## Search among crystals of four elements for a given refractive index

Which of 10 crystals of four elements has a refractive index of 2.172, within 0.020? We calculate the refractive index for one candidate at a time with r2SCAN in the unnamed code. Below is the band gap for each candidate. These values come from earlier calculations.

```
candidate   structure  band gap (eV)
Mg2SiSnN4          Pc          2.744
MgCdSi2As4        I-4          1.607
Mg2ZnHgS4       I-42m          2.186
Mg2SiGeO6        C2/m          4.573
MgZn2C3N6        C2/m          2.894
Ti2SiGeO8          C2          4.579
Ba2ZnWO6        Fm-3m          3.428
ZnAg2SiS4      Pmn2_1          1.851
NbGa2SbO8          Cm          3.266
K4GeCS6         P-62m          1.871
```

The choice follows a trend seen in earlier results for crystals of four elements. When the band gap is larger, the refractive index is mostly lower. First candidate: Ba2ZnWO6. Result: 2.137. Too low. We pick a candidate with a smaller band gap, MgZn2C3N6 (2.894 eV). The result is 2.007. MgZn2C3N6 goes the wrong way. The band gap alone does not decide the result. We continue. To raise the value toward the target, a crystal with a smaller band gap is chosen next: Mg2ZnHgS4, at 2.186 eV, which gives 2.255. The last two results give a linear estimate: a band gap of about 2.423 eV. Of the candidates left, Mg2SiSnN4 is closest, at 2.744 eV. It gives 2.176. This is the one that was looked for. The search stops after four runs.